## Adjusting biaxial strain in the (001) plane to reach a set mean nearest-neighbour distance for Al3B5C (Amm2)

The aim is to find the biaxial strain in the (001) plane at which the mean nearest-neighbour distance of Al3B5C (Amm2) comes to 1.9295 Å, within 0.0010 Å, using PBE calculations in GPAW. Calculations can be carried out only at the following settings: -3, -1.5, 0, +1.5 and +3 %.

The first run, at 0 %, gives 1.9143 Å. At this stage the value is too low. Given that stretching a crystal usually moves its atoms apart, +3 % is the setting to try next, and it gives 1.9321 Å. The results at 0 % and +3 % lie on either side of the target. A run at +1.5 %, between them, gives 1.9253 Å. Between the neighbouring settings +1.5 % and +3 % lies the target of 1.9295 Å, but neither result is within the tolerance. The nearest result belongs to +3 %, at 1.9321 Å. Interpolating linearly between the two gives about +2.4 % as the point where the target would be reached.